Let us find the pressure at which Al3Ga4InSb8 (R3m) reaches a lattice parameter c of 87.038 Å, to within 0.040 Å. We try settings one at a time, calculating each with the chgnet package at the CHGNet 0.3.0 level. Keep in mind that results can be obtained for 0, 1, 2 and 4 GPa only, so those are the settings we can check.

Our first try is at 0 GPa, and it comes out at 87.833 Å.

So far the result is too high. Here it helps that pressure usually shortens the lattice parameters. Following that, we move to 2 GPa, which gives 86.934 Å.

The target lies between the results at 0 GPa and 2 GPa, so we try 1 GPa, which lies between them. It gives 87.023 Å.

This is within the tolerance, so the search ends here.

An interpolation between the runs shows that exactly 87.038 Å would come at about 0.98 GPa.